For Ni2CuSn (F-43m), we look for the pressure at which the volume per atom equals 13.198 Å³ within 0.030 Å³. Each run uses PBE in VASP. The setting must come from the list 0, 2, 4, 6 and 8 GPa, as these are the only values at which a run is possible.

The first run, at 0 GPa, gives 13.531 Å³. So far the value is too high. Given that pressure lowers the volume per atom, the search turns to 4 GPa, where the calculation yields 13.186 Å³. This meets the target 13.198 Å³ within the tolerance and ends the search after two runs. Interpolating between the runs, we expect exactly 13.198 Å³ at about 3.86 GPa.